### Biaxial strain in the (0001) plane that gives Ca5ZnO6 (P-6m2) the wanted volume per atom

The goal is a volume per atom of 16.404 Å³ for Ca5ZnO6 (P-6m2), within 0.050 Å³. The setting varied is the biaxial strain in the (0001) plane. Calculations use PET-OMat-S in UPET 0.3.1. The available settings are limited to -1.5, 0, +1.5 and +3 %.

A first calculation is made at 0 %. It returns 16.035 Å³. The value so far is too low. Since stretching a crystal usually gives it more volume, the next setting is taken from the side this points to. That setting is +1.5 %. It gives 16.379 Å³. This meets the tolerance. The workflow ends the search.